We seek the biaxial strain in the (001) plane at which HfRh3 (Cu3Au type) has a density of 13.65 g/cm³ (tolerance 0.02 g/cm³). The density is calculated with rev-vdW-DF2, using CP2K 2026.2. We may carry out runs at -3.6, -2.4, -1.2 and 0 % and at no intermediate or additional settings.

Run 1 at -1.2 %: 13.48 g/cm³.

At present the value is too low. It is known that stretching a crystal usually lowers its density, so the search moves to -2.4 %. This gives 13.64 g/cm³. This is within the tolerance of the target, so the search ends here.